Using SevenNet with SevenNet-0, we search for the biaxial strain in the (001) plane at which the strain normal to the plane of NbAlO4 (Pbcn) comes to 1.2 % within 0.2 %. Runs can be carried out at -2.4, -1.2, +1.2 and +2.4 % but not in between or beyond these settings.

We start at +1.2 %, which gives −1.1 %.

It is well established that a crystal that is stretched in a plane usually gets thinner across it. With the current value too low, the sensible next choice is −2.4 %, and it yields 2.3 %.

A straight line through the last two runs reaches the target at about −1.2 %. The nearest available setting is −1.2 %, which gives 1.2 %.

With the result inside the tolerance around the target of 1.2 %, the search is complete.